## The maximum gap near the Fermi level of point defects in crystals that contain carbon: a search for a target value

There are 12 point defects in crystals that contain carbon to choose from. The aim is a maximum gap near the Fermi level of 3.3 eV, within 0.1 eV. Candidates are calculated one after the other with HSE06 in the unnamed plane-wave code.

We begin with known results. Earlier calculations provide the distance to the site's neighbours of each candidate, as listed below.

| candidate | crystal structure | defect | mean distance to neighbours (Å) |
|---|---|---|---|
| Al4SeC2S | I-4 | Sb-doped, cell of 64 atoms | 2.584 |
| CdCN2 | R-3m | 25% Ga | 2.279 |
| C | diamond | Co-doped, cell of 54 atoms | 1.734 |
| AgBC4N4 | P-43m | As-doped, cell of 40 atoms | 1.639 |
| SrB2C2 | I4/mcm | Ga-doped, cell of 40 atoms | 1.840 |
| AgCSN | Pnnm | Se-doped, cell of 64 atoms | 1.815 |
| CN | Pnnm | Ga-doped, cell of 64 atoms | 1.778 |
| Hf2CN4 | P-3m1 | Bi-doped, cell of 28 atoms | 2.205 |
| Al4C3 | R-3m | Sb-doped, cell of 63 atoms | 2.441 |
| Mg2C | antifluorite | 6.25% Se | 2.396 |
| CuCSN | R3m | 6.25% Cd | 2.341 |
| Sc4C3 | I-43d | In-doped, cell of 28 atoms | 2.274 |

The choice is guided by a trend. For point defects in crystals that contain carbon, those with a larger distance to the site's neighbours mostly show a smaller maximum gap near the Fermi level.

The search starts with Mg2C with 6.25% Se, which gives 0.8 eV. The value is too low. A smaller distance to the site's neighbours is called for, so Se-doped AgCSN comes next (1.815 Å). The result is 3.4 eV. With 3.4 eV for Se-doped AgCSN, the target is met. The search is finished after two runs.